Using PBEsol in VASP 6.6.1, we look for the pressure that brings the maximum zone-centre phonon frequency without LO shift of MoB2 (P6/mmm) to 907.02 cm⁻¹, within 3.00 cm⁻¹. The answer has to come from a fixed set of settings, because runs are possible only at 0, 4, 8, 12 and 16 GPa.

Our first setting is 0 GPa. It gives 867.00 cm⁻¹. Our first choice is the setting at one end of the range, and the result is too low. Only one side is left to search. We continue with 8 GPa, which gives 893.38 cm⁻¹. The last two runs, joined by a straight line, put the target at about 12.1 GPa. We take 12 GPa as the nearest setting and find 905.75 cm⁻¹. With this value inside the tolerance, the search is complete after three runs.